Searching among crystals that contain fluorine for a chosen volume per atom

Here the search runs over 13 crystals that contain fluorine: the aim is a volume per atom of 24.11 Å³, within 0.60 Å³, and each candidate is calculated on its own with PBE in VASP. The candidates and their known values of mean atomic mass are these:

```
candidate                  mean atomic mass (u)
Be2PtF (R-3m)                             58.03
SiBF (P4/nmm)                             19.30
NiCuF4 (F-43m)                            33.04
CaTb2F2 (Fmmm)                            79.19
CdF2 (P1)                                 50.14
Bi3F (P4/mmm)                            161.48
KF (Cmcm)                                 29.05
Y2HfF (P4/nmm)                            93.83
CsCdF3 (cubic perovskite)                 60.46
KCdCO3F (P-6m2)                           32.93
B2F3 (R-3m)                               15.72
K3CoF6 (Fm-3m)                            29.02
Ta2AlF3 (R-3m)                            74.31
```

The choice is guided by what earlier results show for crystals that contain fluorine: those with a higher mean atomic mass mostly also have a larger volume per atom. The first candidate is K3CoF6, with a volume per atom of 16.55 Å³. To bring the value up, the next choice has a higher mean atomic mass: Ta2AlF3, at 74.31 u, giving 13.39 Å³. Ta2AlF3 goes the wrong way, which shows that the mean atomic mass alone does not decide the outcome. The search continues. To bring the value up, the next choice has a higher mean atomic mass: Bi3F, at 161.48 u, giving 26.24 Å³. Since the value is above the target, a crystal with a lower mean atomic mass comes next. Y2HfF, whose mean atomic mass is 93.83 u, yields 24.11 Å³. With that result, the search has found its crystal, after four runs.